Among 10 crystals of space group Pnma that contain silicon, I searched for one with a density of 11.1 g/cm³, within 0.3 g/cm³. The calculations used PET-OMAD-S in UPET, one candidate per run. Below is the mean atomic mass of each candidate, known before the search.

| candidate | mean atomic mass (u) |
|---|---|
| PtSi | 111.58 |
| NbIrSi | 104.40 |
| ZrIrSi | 103.84 |
| ZrSi | 59.65 |
| PdSi | 67.25 |
| TiRuSi | 59.01 |
| Ni2Si | 48.49 |
| TaIrSi | 133.75 |
| IrSi | 110.15 |
| NiSi | 43.39 |

Among crystals of space group Pnma that contain silicon, a higher mean atomic mass mostly goes with a higher density. That is what earlier results show. It guided my choice here.

The search began with IrSi. That gives 13.1 g/cm³.

The value is too high. Next came ZrIrSi, with a lower mean atomic mass of 103.84 u. That gives 10.9 g/cm³.

That matches the target of 11.1 g/cm³. The search ends with this crystal, after two runs.